At which strain along [0001] under uniaxial stress does the uniaxial stress of Ti2Al3PtRu4 (R3m) reach 7.86 GPa, within 0.90 GPa? Calculations with r2SCAN in VASP 6.6.1 are used to find out. For this, the options are -3, -1.5, +1.5 and +3 %, with nothing outside that list.

We start at -3 %, which gives -9.97 GPa.
The value so far is too low. Since more stretching needs more tensile stress, the next run uses -1.5 %, which gives -4.68 GPa.
A linear estimate from the last two runs points to about +2.1 %. The closest setting we can use is +1.5 %, and it gives 4.19 GPa.
By a linear estimate from the last two points, the target sits at about +2.7 %. The run at +3 %, the closest available, gives 7.95 GPa.
That falls within tolerance, which finishes the search in four runs.